Here we search 15 crystals of space group P1 for one with an effective electron mass of 0.34 mₑ, with a tolerance of 0.03 mₑ. Each step is a PBEsol calculation in GPAW 26.7.0 for a single candidate. From earlier calculations, we already know the minimum direct gap of each candidate. They are listed here.

<table>
<tr><th>candidate</th><th>minimum direct gap (eV)</th></tr>
<tr><td>TeH2O3</td><td>3.601</td></tr>
<tr><td>Mg4HfSi2SnN8</td><td>2.851</td></tr>
<tr><td>ZrZnCu2Se3S</td><td>1.155</td></tr>
<tr><td>SiGeSeS3</td><td>2.098</td></tr>
<tr><td>Si2Bi3PO14</td><td>0.717</td></tr>
<tr><td>Na6AsPSe4S4</td><td>0.970</td></tr>
<tr><td>Ga2TeSe2</td><td>1.056</td></tr>
<tr><td>ZnCu2SiSe3S</td><td>0.842</td></tr>
<tr><td>ZrHf2SnO8</td><td>3.413</td></tr>
<tr><td>Si6Ge3Sn3N16</td><td>2.587</td></tr>
<tr><td>HfSiSnO6</td><td>3.356</td></tr>
<tr><td>ScAlGa4In2Se12</td><td>0.846</td></tr>
<tr><td>ZnGa2CdCu2S6</td><td>0.465</td></tr>
<tr><td>GeSeS</td><td>1.853</td></tr>
<tr><td>GeSnSeS3</td><td>1.716</td></tr>
</table>

Among crystals of space group P1, earlier results show that the effective electron mass is mostly larger when the minimum direct gap is larger. This guides our choice of candidate.

1. The first candidate is HfSiSnO6, and its effective electron mass comes out as 0.61 mₑ.
2. The result is above the target. Following the rule of thumb, we move to a smaller minimum direct gap and choose Si6Ge3Sn3N16 (2.587 eV), which gives 0.33 mₑ.

This lies within the tolerance, so the search ends with this crystal.